For MnFeGe (P6_3/mmc), I want to know at which biaxial strain in the (0001) plane the density equals 8.82 g/cm³ to within 0.01 g/cm³. I run Quantum ESPRESSO with PBEsol at a series of settings to find out. I can only run calculations at the following settings: -1, -0.5, 0, +0.5 and +1 %.

I started at 0 %, which gives 8.69 g/cm³. The value so far was too low. Since stretching a crystal usually lowers its density, I moved to -0.5 %, on the side this points to, and obtained 8.76 g/cm³. Fitting a line to the last two runs puts the target at about -0.93 %, so I went to -1 % as the nearest setting. It gives 8.82 g/cm³. This meets the target within the tolerance, so I concluded the search after three runs.